Question: which of 12 films that contain zinc has a surface energy of 0.699 J/m², within 0.020 J/m²? The surface energy is calculated with SevenNet-l3i5 in SevenNet 0.13.0, one candidate at a time. From earlier calculations, the candidates have the following mean nearest-neighbour distances:

| candidate | crystal structure | film | mean nearest-neighbour distance (Å) |
|---|---|---|---|
| Zn2Cd2Te3Se(11-20) | R3m | 6.7 Å | 2.638 |
| ZnCdTe2(11-20) | P3m1 | 9.0 Å | 2.690 |
| MgZnF4(100) | P-42_1m | 9.5 Å | 1.991 |
| MnZnS2(11-20) | P3m1 | 3.8 Å | 2.300 |
| ZnBeO2(11-20) | P3m1 | 4.5 Å | 1.674 |
| ZnAu(10-10) | NiAs type | 10.5 Å | 2.658 |
| ZnHgSe2(11-20) | P3m1 | 4.1 Å | 2.462 |
| ZnCoTe2(10-10) | P-3m1 | 14.5 Å | 2.609 |
| Zn2TeSe(11-20) | R3m | 8.4 Å | 2.490 |
| KZn2Ga2(100) | P4/nmm | 8.9 Å | 2.771 |
| MgZnO2(110) | P4/mmm | 6.4 Å | 2.127 |
| MgZn2O3(010) | Imm2 | 9.8 Å | 1.949 |

Earlier results for films that contain zinc show that those with a larger mean nearest-neighbour distance mostly have a lower surface energy. This guides the choice.

First candidate: ZnAu(10-10), with 0.499 J/m².

To raise the result, the next crystal has a smaller mean nearest-neighbour distance: ZnHgSe2(11-20), 2.462 Å, giving 0.111 J/m².

Here the rule of thumb fails: ZnHgSe2(11-20) moved the result away from the target. Mean nearest-neighbour distance is not the whole story. The search goes on. Since the value is too low, the next candidate has a smaller mean nearest-neighbour distance: ZnBeO2(11-20), with 1.674 Å. Result: 0.686 J/m².

That is the crystal we were looking for, found after three runs.